Matching a required mean nearest-neighbour distance within a set of crystals that contain molybdenum

The task: among 9 crystals that contain molybdenum, find one with a mean nearest-neighbour distance of 2.7298 Å, give or take 0.0300 Å. Each candidate is calculated separately with PBE, using Quantum ESPRESSO 7.5. We already know the mean atomic mass of every candidate, as listed below.

| candidate | mean atomic mass (u) |
|---|---|
| Mo6C5 (C2/m) | 57.8 |
| W5Mo (Cmmm) | 169.2 |
| NbPtIrMo5 (Pmm2) | 120.0 |
| CoIrW3Mo3 (R3) | 136.3 |
| Co3Mo (Cu3Au type) | 68.2 |
| WMoCO (P3m1) | 77.0 |
| Nb2WMo (Cmm2) | 116.4 |
| K4PtMoF12 (R-3m) | 37.5 |
| MoPb2 (P6_222) | 170.1 |

Among crystals that contain molybdenum, a higher mean atomic mass has mostly gone with a larger mean nearest-neighbour distance in earlier results, which tells us where to look. The first candidate is Mo6C5. Its mean nearest-neighbour distance comes out as 2.0767 Å. Being below the target, the result points to a higher mean atomic mass. For CoIrW3Mo3 (mean atomic mass 136.3 u), the calculation gave 2.5280 Å. Since the result is too low, W5Mo comes next. Its mean atomic mass of 169.2 u is higher. The calculation gives 2.7490 Å. So this crystal is the one we were looking for.